I ask at which biaxial strain in the (001) plane the density of Sr4P2O (I4/mmm) reaches 3.76 g/cm³, within 0.01 g/cm³, and answer this with PBE+D3 calculations in CP2K. The settings available to me were 0, +1.5, +3 and +4.5 %, and I have no results in between.

A first calculation at +4.5 % results in 3.58 g/cm³.

At this point my result was too low. It is known that stretching a crystal usually lowers its density, so the next setting I chose was +1.5 %, and it yielded 3.75 g/cm³.

The result agrees with 3.76 g/cm³ within the tolerance, which concluded the search. In total I made two runs.